Matching a required effective electron mass within crystals of three elements

The task is to find, among 11 crystals of three elements, one whose effective electron mass is 0.38 mₑ within 0.01 mₑ. The effective electron mass comes from PBEsol calculations in FLEUR MaX-R8.1, run for one candidate at a time. These runs start from structures that had already been relaxed with PBE. For each candidate, the band gap from earlier calculations is as follows.

```
candidate,band gap (eV)
MgPb2Br6 (P-3m1),2.6
YIn4N5 (I4/m),0.4
MgZnSe2 (P-4m2),1.6
SrMg2Bi2 (P-3m1),0.4
GaInO3 (P6_3/mmc),1.2
Cs3Tl2Cl5 (P4/mmm),3.4
HfGeO4 (P-42_1m),2.2
Pb3SeS2 (I4/mmm),0.3
RbLuO2 (R-3m),3.2
Al3P2N (I-4m2),0.8
Na3LiI4 (P-43m),3.7
```

In earlier results for crystals of three elements, the band gap and the effective electron mass mostly rise together. A larger band gap therefore points to a larger effective electron mass, and that guides the choice.

The search begins with YIn4N5, which gives 0.09 mₑ.

That is too low, so the next pick has a larger band gap: MgPb2Br6, with 2.6 eV. It gives 0.53 mₑ.

Linearly, the last two results point to a band gap near 1.9 eV. The next candidate is MgZnSe2, whose band gap of 1.6 eV is nearest, and it gives 0.13 mₑ.

From the last two results, the linear estimate is a band gap of about 2.2 eV. Among those left, HfGeO4 is nearest with 2.2 eV. It gives 0.38 mₑ.

This is close enough to 0.38 mₑ, and the search ends here after four runs.